At which pressure does the density of Sr2ZrTiO6 (Pmm2) reach 5.14 g/cm³, within 0.01 g/cm³? Calculations with PET-OMat-S in UPET are used to answer this question. Within this study, a crystal can be computed at 0, 2, 4, 6 and 8 GPa only.

A first calculation at 0 GPa yields 4.99 g/cm³. It is well established that pressure raises the density. As the current result was too low, the setting 2 GPa was the sensible next choice, and it returned 5.07 g/cm³. The two latest results, joined by a straight line, suggest about 3.7 GPa. At 4 GPa, the closest available value, the calculation gives 5.15 g/cm³. That is close enough to the target of 5.14 g/cm³, so the search stops after three runs.